### A crystal with a set density, chosen from crystals of space group P4/mmm

Among 15 crystals of space group P4/mmm, the aim is to find a crystal with a density of 9.3 g/cm³, within 0.3 g/cm³. The calculations use PBEsol in VASP 6.6.1 and treat one candidate at a time. The following table lists the candidates and their mean atomic masses, which are already known.

```
candidate,mean atomic mass (u)
MgZnCd2O4,47.3
BaSrSb6,119.4
ReMo3,118.5
LiLaTi2O6,33.8
LiPd4Bi2P,110.2
WGeO4,53.4
Al2CoRu,53.5
BeFeCo2,45.7
FeNiPt2,126.2
MgPbSe2,97.4
NbSbO4,46.4
Ca2SeO,43.8
Ti2GePbO6,47.2
Cd2Hg2SO3,88.3
YPbBi2,178.5
```

Among crystals of space group P4/mmm, a higher mean atomic mass has mostly gone with a higher density in earlier results, and the search uses this as a guide.

Al2CoRu is calculated first. Its density is 7.2 g/cm³. The result is too low. Turning to a higher mean atomic mass, the next candidate is Cd2Hg2SO3 (88.3 u), which gives 9.5 g/cm³. The crystal therefore meets the condition, and no further candidates need to be checked.